Selection from crystals that contain germanium on the basis of minimum direct gap

Which of 11 crystals that contain germanium has a minimum direct gap of 4.72 eV, within 0.20 eV? Candidates are calculated one by one, using rSCAN in GPAW. All structures were first relaxed at the PBEsol level. Each candidate's mean atomic mass is known in advance, as shown here.

| candidate | structure | mean atomic mass (u) |
|---|---|---|
| Si3GeC4 | P3m1 | 25.62 |
| Si3GeO8 | Pmmm | 23.74 |
| GeO2 | P3_221 | 34.88 |
| Ge4TeSeS2 | Cm | 70.15 |
| Ru2SiGe | P2_1 | 75.71 |
| ZrSiGeO6 | P2 | 31.99 |
| SiGe | Pm | 50.36 |
| SiGeSn2O8 | Cmm2 | 38.84 |
| Cs2GeCl6 | Fm-3m | 61.24 |
| SiGeSnO6 | P2 | 35.05 |
| GeTe | R3m | 100.11 |

In crystals that contain germanium, earlier calculations show the minimum direct gap tending to be smaller when the mean atomic mass is higher. Candidates are chosen with this in mind.

The first candidate is Si3GeC4, with a minimum direct gap of 3.75 eV. This is below the target, so a crystal with a lower mean atomic mass was chosen next: Si3GeO8, whose mean atomic mass is 23.74 u. It gives 4.68 eV. This is the crystal sought, and the search ends after two runs.